Screening crystals of space group C2 for a desired transverse speed of sound

Which of 11 crystals of space group C2 has a transverse speed of sound of 1.774 km/s, within a tolerance of 0.100 km/s? To answer this, the transverse speed of sound of individual candidates is calculated in turn with PET-OMAD-S in UPET 0.3.1.

For each candidate, the volume per atom has been determined in previous calculations, as summarised in the table below.

| candidate | volume per atom (Å³) |
|---|---|
| Zn4SiSn3As8 | 24.134 |
| Ta3Nb3PN5 | 11.537 |
| Al2Ag2Se3S | 23.081 |
| Ta3NbN4 | 10.662 |
| Ti2WSi5Ge | 13.854 |
| LaYNb2O8 | 12.967 |
| Cd2AsP3 | 22.440 |
| Cu2NCl | 14.073 |
| Mg2Ge2SbAs2P | 25.320 |
| Li2Al2Te3Se | 27.674 |
| Hg6TeSe3S2 | 28.470 |

In selecting candidates, use is made of the observation, based on earlier results for crystals of space group C2, that a larger volume per atom is mostly associated with a lower transverse speed of sound.

As the first candidate, Hg6TeSe3S2 is calculated, yielding a transverse speed of sound of 1.291 km/s. This value is too low, so a crystal with a smaller volume per atom is considered next: Mg2Ge2SbAs2P, whose volume per atom is 25.320 Å³. It gives 2.322 km/s. The straight line defined by the last two results reaches the target at a volume per atom of approximately 26.994 Å³. The next calculation is therefore made for Li2Al2Te3Se, whose volume per atom of 27.674 Å³ is closest, and gives 1.824 km/s. The result matches the target of 1.774 km/s within the tolerance, so this crystal is identified as the one sought.